### Al8As5P3 (R3m): setting the effective hole mass by varying the biaxial strain in the (0001) plane

For Al8As5P3 (R3m), the biaxial strain in the (0001) plane is sought at which the effective hole mass comes to 0.350 mₑ (within 0.002 mₑ). Calculations with PBEsol in VASP 6.6.1 were used for this. Only a fixed set of settings can be used for the runs, namely -1, 0, +1 and +2 %.

Starting at 0 %, the result is 0.346 mₑ. The value is below the target. Since a single run does not show which way to go, a second one was made at -1 %, giving 0.351 mₑ. This falls within the tolerance, so the search is complete after two runs.